### Selecting among crystals that contain tin by band gap

The question to be answered is which of 12 crystals that contain tin has a band gap of 5.02 eV, within 0.20 eV. The band gap is calculated for one candidate at a time with HSE06 in VASP. Prior to these calculations, each crystal structure was relaxed with r2SCAN.

Below, each candidate is listed together with its known mean atomic mass.

```
candidate    structure  mean atomic mass (u)
AuSnAs              C2                 130.2
ZnCdSnPbAs4        I-4                 100.4
Li8GeSnO8         Amm2                  20.8
SrCaSn2O6       P4/mmm                  46.1
Ti2SnPbO6       P4/mmm                  51.8
Si2SnO6             C2                  30.1
Ge5Sn             P3m1                  80.3
MgAg2SnS4         Ama2                  60.9
CdAg2SnS4         Ama2                  71.9
AuSn4           I4_1/a                 134.4
MgSnBi2            R3m                 140.2
Hf2SnO6           Immm                  63.5
```

Among crystals that contain tin, a higher mean atomic mass has mostly been found to go with a smaller band gap. The choice of candidates is guided accordingly. The search is begun with AuSnAs, for which 0.23 eV is obtained. The value lies below the target. A candidate with a lower mean atomic mass is therefore needed, and SrCaSn2O6, with 46.1 u, is calculated, giving 3.28 eV. As the result is too low, Li8GeSnO8 is taken next, its mean atomic mass of 20.8 u being lower. The calculation gives 5.05 eV. This result is within the tolerance of the target, so the search among the crystals is complete.